### Screening films that contain germanium for a target ionisation energy

Which of 13 films that contain germanium has an ionisation energy of 8.650 eV, to within 0.080 eV? We calculate the ionisation energy with LDA in VASP 6.6.1, one candidate at a time. For each candidate, the table lists the band gap from earlier calculations.

```json
[
  {"candidate": "ZnGeAs2(110)", "crystal structure": "I-42d", "film": "4.0 Å", "band gap (eV)": 0.944},
  {"candidate": "GeSn2C(11-20)", "crystal structure": "R3m", "film": "3.9 Å", "band gap (eV)": 0.485},
  {"candidate": "Si3Ge2C(11-20)", "crystal structure": "P3m1", "film": "3.6 Å", "band gap (eV)": 0.546},
  {"candidate": "SiGe2C(11-20)", "crystal structure": "R3m", "film": "3.5 Å", "band gap (eV)": 0.647},
  {"candidate": "MgGeN2(100)", "crystal structure": "Pna2_1", "film": "13.7 Å", "band gap (eV)": 1.463},
  {"candidate": "GeTe(100)", "crystal structure": "–", "film": "12 Å, Ge at the surface", "band gap (eV)": 0.366},
  {"candidate": "Si3Ge3Sn2C2(11-20)", "crystal structure": "R3m", "film": "3.7 Å", "band gap (eV)": 0.212},
  {"candidate": "SiGeSn2(11-20)", "crystal structure": "R3m", "film": "6.3 Å, H-capped", "band gap (eV)": 1.029},
  {"candidate": "Ge3N4(0001)", "crystal structure": "P6_3/m", "film": "7.7 Å", "band gap (eV)": 0.798},
  {"candidate": "Zn2GeS4(101)", "crystal structure": "I-42m", "film": "4.7 Å", "band gap (eV)": 2.737},
  {"candidate": "GeO2(100)", "crystal structure": "rutile", "film": "11.0 Å", "band gap (eV)": 2.214},
  {"candidate": "GeS2(0001)", "crystal structure": "P3_221", "film": "9.2 Å", "band gap (eV)": 1.336},
  {"candidate": "Zn2Ge2As3P(110)", "crystal structure": "–", "film": "8 Å, P at the surface", "band gap (eV)": 0.363}
]
```

A useful guide comes from earlier results for films that contain germanium. Those with a larger band gap mostly have a higher ionisation energy, so we pick candidates with this in mind.

The search opens with Ge3N4(0001). Its ionisation energy is 6.229 eV. We fall short of the target, so the next candidate is GeO2(100), with a larger band gap of 2.214 eV. Its result is 8.692 eV. At 8.692 eV, GeO2(100) meets the target of 8.650 eV. This ends the search after two runs.